Search for a given formation energy among crystals that contain lithium

The target is a formation energy of -0.774 eV/atom, within 0.080 eV/atom, among 9 crystals that contain lithium. Each candidate is calculated in turn with MACE-MPA-0, using MACE.

Each candidate's volume per atom, taken from earlier calculations, is shown in the following table.

| candidate | structure | volume per atom (Å³) |
|---|---|---|
| LiHf2SbO6 | I-42m | 13.114 |
| Li2HgSiSe4 | I-42m | 24.706 |
| Li2ZnSeO | P4/mmm | 13.194 |
| LiNbO3 | R3m | 13.056 |
| CsLiI2 | P-3m1 | 41.457 |
| Na2Li4MnCl8 | I4/mmm | 20.698 |
| LiNbO3 | C2/c | 12.605 |
| Li2BiSbS4 | P4/mmm | 20.999 |
| LiMg2In2Ir3 | P-4m2 | 16.421 |

In earlier results for crystals that contain lithium, crystals whose volume per atom is larger mostly had a higher formation energy. The search follows this rule within the family.

Starting with Li2ZnSeO gives -1.347 eV/atom. Since the result falls short of the target, Na2Li4MnCl8 follows, its volume per atom being larger at 20.698 Å³. The result is -1.757 eV/atom. The rule of thumb fails for Na2Li4MnCl8, whose result moved away from the target. The search continues with this in mind, as volume per atom is not all that matters. With the result too low, Li2HgSiSe4 is chosen for its larger volume per atom of 24.706 Å³. It returns -0.724 eV/atom. With this result, the crystal sought has been found, and the search stops after three runs.